### Searching films with (100) faces for a desired ionisation energy

We searched 17 films with (100) faces for an ionisation energy of 6.0 eV (within 0.2 eV). The ionisation energy of each candidate was computed in turn with WC in SIESTA 5.4.2.

The following table collects the mean nearest-neighbour distance for each candidate, as obtained in earlier calculations.

<table>
<tr><th>candidate</th><th>crystal structure</th><th>film</th><th>mean nearest-neighbour distance (Å)</th></tr>
<tr><td>HfTiO4(100)</td><td>I-4m2</td><td>3.9 Å</td><td>1.8933</td></tr>
<tr><td>Mg5ZnO6(100)</td><td>–</td><td>13 Å, Mg at the surface</td><td>2.1065</td></tr>
<tr><td>LiAg2Br3(100)</td><td>Cmmm</td><td>8.4 Å</td><td>2.7722</td></tr>
<tr><td>La4Y2O9(100)</td><td>C2/m</td><td>13.5 Å</td><td>2.2807</td></tr>
<tr><td>LiCuO2(100)</td><td>C2/m</td><td>12.5 Å</td><td>1.9019</td></tr>
<tr><td>GeSnO4(100)</td><td>Cmmm</td><td>12.9 Å</td><td>1.9315</td></tr>
<tr><td>LaVO4(100)</td><td>I4_1/amd</td><td>3.8 Å</td><td>1.8305</td></tr>
<tr><td>ScAlInN3(100)</td><td>–</td><td>10 Å, Sc at the surface</td><td>1.9720</td></tr>
<tr><td>Zn3Hg3Cl2F10(100)</td><td>–</td><td>10 Å, Cl at the surface</td><td>2.1047</td></tr>
<tr><td>AlInSbN3(100)</td><td>–</td><td>10 Å, Sb at the surface</td><td>1.9840</td></tr>
<tr><td>Mg3ZnSn2O6(100)</td><td>–</td><td>13 Å, Sn at the surface</td><td>2.0980</td></tr>
<tr><td>TiO2(100)</td><td>rutile</td><td>11.6 Å</td><td>1.8793</td></tr>
<tr><td>AlGaInN3(100)</td><td>–</td><td>10 Å, Ga at the surface</td><td>1.9461</td></tr>
<tr><td>Mg3ZnCd2O6(100)</td><td>–</td><td>13 Å, Cd at the surface</td><td>2.1061</td></tr>
<tr><td>Cs4PF(100)</td><td>Pmn2_1</td><td>5.7 Å</td><td>2.8420</td></tr>
<tr><td>AlIn2N3(100)</td><td>–</td><td>10 Å, In at the surface</td><td>1.9791</td></tr>
<tr><td>Y2Si3N4O3(100)</td><td>P-42_1m</td><td>7.6 Å</td><td>1.7380</td></tr>
</table>

For films with (100) faces, earlier results indicate that the ionisation energy is mostly lower where the mean nearest-neighbour distance is larger. We rely on this when choosing candidates.

Calculating Mg3ZnCd2O6(100) first, we find an ionisation energy of 4.8 eV. To bring the result up, we pick a crystal with a smaller mean nearest-neighbour distance, namely LiCuO2(100) (1.9019 Å), and obtain 5.9 eV. This is close enough to 6.0 eV to satisfy the tolerance, and we take this crystal as the result.